# Searching among crystals of the NiAs type for a chosen volume per atom

This study searches among 11 crystals of the NiAs type for one with a volume per atom of 14.826 Å³, to within 0.300 Å³, calculating candidates one by one with PET-OMAD-S in UPET 0.3.1. Each candidate's mean atomic mass, which is already available, is given in the table below.

```
candidate  mean atomic mass (u)
AlCu                       45.3
MgO                        20.2
AlP                        29.0
AuSn                      157.8
LiAu                      102.0
CuBi                      136.3
PtSb                      158.4
TiS                        40.0
VAs                        62.9
TaP                       106.0
ZrC                        51.6
```

In earlier results for crystals of the NiAs type, candidates with a higher mean atomic mass have mostly had a larger volume per atom. This is used here to narrow the choice.

1. We begin with CuBi, for which the calculation gives 20.721 Å³.
2. Since the last result is too high, ZrC is chosen next for its lower mean atomic mass of 51.6 u. The calculation gives 12.686 Å³.
3. Joining the last two results with a straight line points to a mean atomic mass of about 74.2 u. Among those still untried, VAs (62.9 u) is nearest, and its result is 14.685 Å³.

Its result matches the target of 14.826 Å³ within the tolerance, so the search stops after three runs with this crystal.